At what biaxial strain in the (110) plane does the effective hole mass of Rb2CaH4 (I4/mmm) reach 1.635 mₑ, within 0.009 mₑ? Calculations with r2SCAN in VASP answer the question. Runs were possible at a fixed set of values, namely -3, -2, -1 and 0 %.

At -2 %, the first calculation yields 1.573 mₑ.

That is too low. A single run does not show which way to go, so a second run follows at -3 %. It gives 1.521 mₑ.

Drawing a straight line through the last two results points to about -0.8 %. The closest setting we can use is -1 %. It gives 1.634 mₑ.

It lies within the tolerance of the target. No further run is needed.

Here are all the runs, in the order they were carried out.

```
strain (%)  hole mass (mₑ)
-2                   1.573
-3                   1.521
-1                   1.634
```